The question here concerns Co3Ni4Cu3 (P3m1): what biaxial strain in the (0001) plane brings its strain normal to the plane to -1.2 %, give or take 0.1 %? Calculations with MACE-MPA-0, carried out in MACE, provide the answer. In answering it, we can draw only on calculations at -2, -1, +1 and +2 %, the settings at which runs are possible.

A first calculation at -2 % returns 1.2 %.

The result up to this point is too high. It is known that a crystal that is stretched in a plane usually gets thinner across it, so the setting has to be shifted accordingly, and with -1 % the calculation gives 0.6 %.

From the last two points, a straight line hits the target at about +2.0 %. Running at +2 %, as close as the settings allow, yields -1.1 %.

This lies within the tolerance of the target, so the search ends here.